# Adjusting biaxial strain in the (001) plane to obtain a given volume per atom for TaAl5CuMo (P4/mmm)

Aim: the biaxial strain in the (001) plane that brings the volume per atom of TaAl5CuMo (P4/mmm) to 15.16 Å³, within 0.03 Å³. Method: SevenNet-0 in SevenNet 0.13.0. My calculations are restricted to the settings -3, -2, -1 and 0 %, so I cannot evaluate any value in between.

Run 1 is at 0 %. It gives 15.25 Å³. So far the value is too high. It is known that stretching a crystal usually gives it more volume. I therefore choose −2 % as the next setting and obtain 14.91 Å³. The target lies between the results at −2 % and 0 %, so I run at −1 %, which lies between them. It gives 15.09 Å³. I stop here with no setting inside the tolerance. The results for the adjacent settings −1 % and 0 % lie on either side of 15.16 Å³. Of these, −1 % comes closer, at 15.09 Å³. Interpolating linearly between them, I would expect the target at about −0.6 %.

I list the complete sequence of runs below, in the order in which I performed them.

| strain (%) | volume per atom (Å³) |
|---|---|
| 0 | 15.25 |
| −2 | 14.91 |
| −1 | 15.09 |